At which biaxial strain in its plane does the electron affinity of WS2 (single layer) come to 3.90 eV, within 0.02 eV? We settle this by calculations with PBE in Quantum ESPRESSO 7.5. Calculations are available only at the following settings: 0, +0.5, +1 and +2 %.

The first run, at +1 %, gives 4.07 eV. The value is above the target, but a single run does not show the direction, so we try +2 % next and obtain 4.24 eV.

From a linear estimate based on the last two runs, the target should be reached near 0.00 %. The closest setting we can use is 0 %, and it yields 3.89 eV. Since this agrees with 3.90 eV within the tolerance, the search is complete after three runs.